### Crystals of three elements: picking a crystal by its elastic constant C33

Which of 12 crystals of three elements has an elastic constant C33 of 338.05 GPa, within 10.00 GPa? You calculate the elastic constant C33 for one candidate at a time with SevenNet-0 in SevenNet. Earlier calculations give the mean nearest-neighbour distance for every candidate. We collect these values in the following table.

```
candidate,mean nearest-neighbour distance (Å)
MgZn3Se4 (P3m1),2.4969
CaTa2O6 (P4_2/mnm),2.0350
Na2V3Cl8 (R-3m),2.5547
MgCdPt4 (P-6),2.8306
HfCu2Si2 (I4/mmm),2.4222
Li3AsO4 (I4/mmm),1.9249
BeFeNi2 (P4/mmm),2.3438
ZrHf3N4 (P-6m2),2.2716
Hf2CN4 (P-3m1),1.7188
In2SbP (P-4m2),2.6821
CdCu3S4 (P3m1),2.2886
GeSn2N4 (R3m),2.0361
```

For crystals of three elements, previous calculations show that mean nearest-neighbour distance and elastic constant C33 mostly move in opposite directions. A larger mean nearest-neighbour distance thus points to a lower elastic constant C33, and we choose accordingly.

The first candidate is In2SbP, and its elastic constant C33 comes out as 58.92 GPa. To raise the value, you take CaTa2O6, with a smaller mean nearest-neighbour distance (2.0350 Å), and obtain 343.99 GPa. The value is close enough to 338.05 GPa, so this crystal is the answer.